### Searching films that contain silicon for a target work function

In this example we search 13 films that contain silicon for a work function of 4.52 eV, allowing 0.04 eV, and we calculate the work function of one candidate at a time with r2SCAN in GPAW 26.7.0.

Before starting, we list the mean nearest-neighbour distance of each candidate, which is known from earlier calculations.

```
candidate        crystal structure    film  mean nearest-neighbour distance (Å)
HfVSi(100)                  P4/nmm   9.1 Å                                 2.57
TiNiSiGe(100)               Pmn2_1   5.8 Å                                 2.42
CoNiSiGe(110)                 Pmm2   8.9 Å                                 2.32
TiCoSiGe(100)               Pmn2_1   7.6 Å                                 2.37
Si2GeC5(010)                    Cm   4.5 Å                                 1.65
CoSi2(111)                fluorite  18.4 Å                                 2.30
BaSi2(11-20)             CdI2 type  10.1 Å                                 2.74
NiSi(010)                     Pmmn   6.5 Å                                 2.30
WSi2(0001)                  P6_222   8.8 Å                                 2.49
CrSi2(0001)                 P6_422  10.5 Å                                 2.40
TiTaSi4(110)                  F222   8.3 Å                                 2.51
MoSiGe(010)                   Fdd2   8.8 Å                                 2.49
ZrTiSi2Ge2(100)                 C2   6.6 Å                                 2.60
```

For films that contain silicon, earlier results suggest that the mean nearest-neighbour distance and the work function tend to move in opposite directions: a larger mean nearest-neighbour distance mostly comes with a smaller work function. This helps us choose among the candidates. Beginning with MoSiGe(010), we find a work function of 4.33 eV. To raise the result, a candidate with a smaller mean nearest-neighbour distance is selected: CrSi2(0001) (2.40 Å), giving 4.19 eV. The result for CrSi2(0001) moved away from the target, against the rule of thumb, so the mean nearest-neighbour distance is evidently not all that counts. We nevertheless continue the search. Since the value is too low, the search turns to a smaller mean nearest-neighbour distance, choosing CoSi2(111) (2.30 Å). It gives 5.24 eV. A straight line through the last two results puts the target at a mean nearest-neighbour distance of about 2.37 Å. Of the crystals left, TiCoSiGe(100) comes nearest, with 2.37 Å, and it gives 4.55 eV. That falls within the tolerance, so the search ends here with this crystal after four runs.